This search asks which pressure gives RbNbF3 (cubic perovskite) a mean nearest-neighbour distance of 2.242 Å, to within 0.006 Å. Each step is a PBE calculation in VASP. We can compute the crystal only at 0, 4, 8, 12 and 16 GPa.

A first calculation at 0 GPa yields 2.364 Å.

The value so far is too high. Since pressure usually brings the atoms closer together, the next run moves to 4 GPa, which gives 2.325 Å.

A linear estimate from the last two results points to about 12.5 GPa. We run the closest setting, 12 GPa, and get 2.267 Å.

A linear estimate places the target around 15.4 GPa. We take the nearest setting, 16 GPa, and obtain 2.244 Å.

The value falls inside the tolerance around the target, which ends the search after four runs.